The goal is a minimum direct gap of 0.673 eV for Al2GaAs2P (P3m1), within 0.020 eV, by adjusting the biaxial strain in the (0001) plane. The runs below were done with optB88-vdW in Quantum ESPRESSO. The atomic positions and cell shapes were taken from a prior PBE relaxation. Only the following settings can be run: 0, +0.75, +1.5 and +2.25 %.

A first run at 0 % comes out at 1.083 eV. The first run used a setting at one end of the range, and its value came out too high. That leaves only the settings on one side, so the next run uses +0.75 %. It gives 0.964 eV. The linear estimate from the last two runs is about +2.58 %. The nearest setting I can use is +2.25 %, and it gives 0.667 eV. That is within tolerance of the target, so the search stops here.